## Share of As replaced by P and the density of Al5GaAs6 (Pmm2)

The aim was to find the share of As replaced by P at which the density of Al5GaAs6 (Pmm2) reached 3.270 g/cm³, within 0.060 g/cm³. Each run was a PBE calculation in VASP 6.6.1. No runs were possible at settings other than 0, 16.7, 50, 83.3 and 100 %.

At 16.7 %, the first result was 3.655 g/cm³. Since the result was too high and a single run did not show the direction, 0 % was tried next. The value there was 3.839 g/cm³.

A straight line through the last two runs reached the target at about 52 %. The nearest available setting was 50 %, which gave 3.260 g/cm³. That value was close enough to 3.270 g/cm³, and the search stopped there, having taken three runs.